## Searching crystals that contain silicon for a chosen shear modulus

In this example, the question is which of 12 crystals that contain silicon has a shear modulus of 19 GPa, within 4 GPa. We calculate the shear modulus for one candidate at a time, using PET-OMat-S in UPET 0.3.1.

From earlier calculations we already know the volume per atom of each candidate. The table lists them.

\begin{tabular}{lrr}
\hline
candidate & structure & volume per atom (Å³) \\
\hline
NbSi4C5 & R3m & 11.264 \\
Fe6Si3Ge2Sn & P3m1 & 14.111 \\
Si3GeC4 & P3m1 & 10.898 \\
Co4NiSi10 & C2/m & 12.838 \\
CoNiMoSi6 & Imm2 & 14.020 \\
MgSiSbAs & I2\_12\_12\_1 & 27.300 \\
SiGe4Sn & Imm2 & 25.248 \\
Zr4Pd3PtSiGe3 & Pm & 17.194 \\
VCoSi2 & Pmmm & 11.826 \\
CaIn2Si2 & P4mm & 28.468 \\
TiCo6Si3Ge3 & P3m1 & 12.360 \\
Co4NiSi10 & Immm & 12.841 \\
\hline
\end{tabular}

Among crystals that contain silicon, those with a larger volume per atom have mostly shown a lower shear modulus in earlier results. That rule guides the choice here. To start, we calculate Co4NiSi10 (Immm) and obtain 63 GPa. That is too high, so next is a crystal with a larger volume per atom: Zr4Pd3PtSiGe3, at 17.194 Å³. It gives 75 GPa. The result for Zr4Pd3PtSiGe3 moved away from the target, against the rule of thumb. So volume per atom is not all that counts, and the search continues. Because the result is too high, we choose SiGe4Sn, whose volume per atom of 25.248 Å³ is larger. Its result is 37 GPa. The value lies above the target. A crystal with a larger volume per atom is therefore next: CaIn2Si2, whose volume per atom is 28.468 Å³. It gives 19 GPa. That value is close enough to the target of 19 GPa, and this crystal is the one the search was after. It took four runs.